Using UPET 0.3.1 with PET-OMat-S+D3(BJ), runs for GaInP2 (P3m1) at different values of pressure are made until the mean nearest-neighbour distance comes within 0.0008 Å of 2.3994 Å. Available settings for the runs: 0, 0.5, 1 and 1.5 GPa, and no others.

A first run is made at 0 GPa and gives 2.4099 Å. Current result is too high, and pressure usually brings the atoms closer together. That points to 0.5 GPa, which comes out at 2.4044 Å. Drawing a straight line through the two latest results puts the target at about 0.95 GPa, so 1 GPa is used as the nearest available setting. Result: 2.3992 Å. Close enough to 2.3994 Å. Done after three runs.